Using pressure to adjust the lattice parameter c of LaFeSb2O6 (R3)

For LaFeSb2O6 (R3), the lattice parameter c depends on the pressure. We look for the setting that gives 13.440 Å, within 0.050 Å, using PBEsol in VASP. Not every setting can be computed. The runs are limited to 0, 2.5, 5 and 7.5 GPa.

At 7.5 GPa, the starting point, the value comes out as 13.245 Å. Here the result is too low. Since pressure usually shortens the lattice parameters, we can tell where to look rather than guess. The next run uses 5 GPa, and it yields 13.428 Å. That is close enough to 13.440 Å, and we can stop here.